The aim is to find the biaxial strain in the (0001) plane at which the mean nearest-neighbour distance of Ba2TaBiO6 (R-3) reaches 2.195 Å, within 0.001 Å. This is determined by a series of SevenNet-0+D3(BJ) calculations in SevenNet 0.13.0. Calculations are available only at the following settings: -1.6, -0.8, 0, +0.8 and +1.6 %.

At +1.6 %, the initial calculation yields 2.203 Å.

So far the value is too high. It is known that stretching a crystal usually moves its atoms apart. The search therefore moves to +0.8 %, and the result is 2.195 Å.

This value satisfies the tolerance, and the search therefore ends.